In this exercise I search 11 crystals of space group Cm for a maximum zone-centre phonon frequency without LO shift of 299 cm⁻¹, within 20 cm⁻¹, calculating one candidate at a time with SevenNet-l3i5 in SevenNet.

Here is the volume per atom of each candidate, as known from previous calculations.

\begin{tabular}{lr}
\hline
candidate & volume per atom (Å³) \\
\hline
In5SbAs4 & 30.926 \\
Al2GaInO6 & 11.183 \\
ZrSi5Ge6 & 21.640 \\
Cr3WMo2N6 & 9.263 \\
FeCo2Pt & 12.342 \\
ZrHfPb2O6 & 14.965 \\
Mg2SiSnO6 & 12.119 \\
AlGa3In2Sb6 & 32.166 \\
Ga4InSb5 & 30.925 \\
Cu2HgSiTeSeS2 & 22.840 \\
Zn2Cd2SeS3 & 24.052 \\
\hline
\end{tabular}

I choose the candidates using a trend from earlier results: among crystals of space group Cm, the maximum zone-centre phonon frequency without LO shift is mostly lower where the volume per atom is larger. I start with AlGa3In2Sb6. The calculation gives 268 cm⁻¹. I need a higher value, so I go to a crystal with a smaller volume per atom. For In5SbAs4, with 30.926 Å³, I get 200 cm⁻¹. The result for In5SbAs4 moved away from the target, against the rule of thumb, so volume per atom is not all that counts. I continue the search. I need a higher value, so I go to a crystal with a smaller volume per atom. For Zn2Cd2SeS3, with 24.052 Å³, I get 293 cm⁻¹. It matches the target of 299 cm⁻¹ within the tolerance, so this is the crystal I was looking for.